At what biaxial strain in the (001) plane does the minimum direct gap of Na2Sb2TeSe3 (Pm) reach 1.069 eV, to within 0.007 eV? Calculations with PBE in Quantum ESPRESSO answer the question. The crystal structures had already been relaxed with PBEsol before these calculations were made. Only certain settings are open to the calculations here, namely -3, -2, -1 and 0 %.

We begin at 0 %, which yields 1.021 eV. The search began at an extreme setting, and the result came out too low. That leaves settings on one side only. Trying -2 % next gives 1.115 eV. A straight line through the last two runs reaches the target at about -1.0 %. The nearest available setting is -1 %, which gives 1.069 eV. The result is within the tolerance, so the search finishes after three runs.

The table that follows brings together every run mentioned so far, in the order in which it was made.

| strain (%) | minimum direct gap (eV) |
|---|---|
| 0 | 1.021 |
| -2 | 1.115 |
| -1 | 1.069 |